# Choosing one of the crystals that contain lithium by its Young's modulus

I tried to identify which of 11 crystals that contain lithium has a Young's modulus matching 32 GPa within 5 GPa. For this I ran SevenNet-0 calculations in SevenNet, one candidate at a time.

From earlier calculations, I already knew the volume per atom of each candidate. These values are listed here:

```
candidate            volume per atom (Å³)
LiNi6P4 (P-6m2)                    11.829
Li2IrOsO6 (R-3)                    10.127
Li2CdSnS4 (I-42m)                  23.278
LiCuAgTeS3I (P1)                   24.858
LiAgO (P4/mmm)                     12.310
Li2InCd (Heusler)                  18.704
Li2Zn2PN (R3m)                     13.040
LiSbF4 (R-3m)                      13.230
Li2SnTe3 (Cc)                      32.699
LiCl (rock salt)                   16.944
Li2Al2Si3GeO12 (P1)                10.295
```

I chose the next candidate based on earlier results for crystals that contain lithium, where a larger volume per atom usually comes with a lower Young's modulus.

I started with LiAgO, which gave 92 GPa. To bring the result down, I went to Li2InCd, which has a larger volume per atom (18.704 Å³). Its result was 25 GPa. From a linear estimate based on the last two results, the target should lie near a volume per atom of 18.036 Å³. The closest remaining candidate was LiCl, at 16.944 Å³, which gave 57 GPa. In the end, the search gave no crystal in the range I needed. My results and the search rule placed the wanted volume per atom between 16.944 Å³ and 18.704 Å³, and none of the candidates still open to me has a value there. The nearest result I obtained belongs to Li2InCd, with 25 GPa.